Ti3Cu2P6TeO24 (R3): adjusting the biaxial strain in the (0001) plane to set the density

Runs with r2SCAN in the unnamed code were used to locate the biaxial strain in the (0001) plane at which the density of Ti3Cu2P6TeO24 (R3) equals 3.441 g/cm³ to within 0.009 g/cm³. The set of possible settings is fixed: -3, -1.5, 0, +1.5 and +3 %.

I started at -3 %, which gives 3.620 g/cm³. So far the value is too high. The next setting follows from the fact that stretching a crystal usually lowers its density, which points to -1.5 %. Its result is 3.561 g/cm³. Drawing a straight line through the last two results gives roughly +1.6 %. The next run is at +1.5 %, the nearest available setting, and gives 3.462 g/cm³. The direction was right, but the step was too small. Going further to +3 % gives 3.415 g/cm³. Settings +1.5 % and +3 % are neighbours, and their results enclose 3.441 g/cm³. Neither is close enough. The nearest result is 3.462 g/cm³, from +1.5 %. Drawing a straight line between the two, the target would be reached near +2.2 %.

For reference, this is the full list of runs, in the sequence they were carried out:

<table>
<tr><th>strain (%)</th><th>density (g/cm³)</th></tr>
<tr><td>-3</td><td>3.620</td></tr>
<tr><td>-1.5</td><td>3.561</td></tr>
<tr><td>1.5</td><td>3.462</td></tr>
<tr><td>3</td><td>3.415</td></tr>
</table>